Selecting from crystals that contain oxygen by their mean nearest-neighbour distances

The aim of this search is to find which of 11 crystals that contain oxygen has a mean nearest-neighbour distance of 1.78 Å, within 0.01 Å. The mean nearest-neighbour distance is calculated with r2SCAN in VASP 6.6.1 for one candidate at a time.

Each candidate's mean atomic mass is known from the outset and is listed below.

```
candidate,structure,mean atomic mass (u)
Ti2GeSnO8,P3,34.59
KScZr2O6,Amm2,36.25
HfSiGeSnO8,Pmmm,43.83
Ba2MoO4,I4/mmm,62.09
MgZnO2,P-6m2,30.42
NaZrTiBiO6,Cm,46.71
Fe2PO5,I4_1/amd,27.83
Nb2PbO6,P-31m,54.33
Sr2MgReO6,I4/m,48.17
Si2Bi2O7,Fd-3m,53.28
ZrHfO4,Pmn2_1,55.62
```

Among crystals that contain oxygen, earlier results show that those with a higher mean atomic mass mostly also have a larger mean nearest-neighbour distance. This trend guided the choice of candidates. The first candidate is Nb2PbO6, and its mean nearest-neighbour distance comes out as 2.05 Å. The value exceeds the target, and the search therefore moves to a lower mean atomic mass. For Ti2GeSnO8, with a mean atomic mass of 34.59 u, the result is 1.78 Å. This value meets the target within the tolerance, so this crystal is the one being looked for.